Choice of strain along [010] under uniaxial stress for a set volume per atom of Mo4Se5S3 (Cm)

This entry seeks the strain along [010] under uniaxial stress at which Mo4Se5S3 (Cm) has a volume per atom of 18.73 Å³. A deviation of 0.01 Å³ is accepted. The runs use LDA in CP2K 2026.2. Runs are available only at the following settings: -1, -0.5, 0, +0.5 and +1 %.

The first run, at 0 %, gives 18.69 Å³. It is known that stretching a crystal usually gives it more volume. The value reached so far is too low. The next run therefore uses +1 %. Its result is 18.78 Å³.

A straight line through the two latest points reaches the target at roughly +0.44 %. The setting +0.5 % comes closest. The run there gives 18.73 Å³. This value counts as a match for the target of 18.73 Å³. The search ends here.